This section determines the biaxial strain in the (001) plane at which SiO2 (rutile) has a minimum direct gap of 5.129 eV, within 0.030 eV, using rev-vdW-DF2 in VASP. For this search, the permitted settings are -2, -1, 0, +1 and +2 % and no others.

A first run at -2 % results in 5.649 eV.

A value that is too high, from a first run at an extreme setting, leaves settings on one side only. Next in line was 0 %, which gave 5.292 eV.

From a linear estimate through the last two runs, the target lies at about +0.9 %. The closest setting, +1 %, gives 5.129 eV.

With this, the search is complete after three runs.

The table below gives every run in the order of execution.

| strain (%) | minimum direct gap (eV) |
|---|---|
| -2 | 5.649 |
| 0 | 5.292 |
| 1 | 5.129 |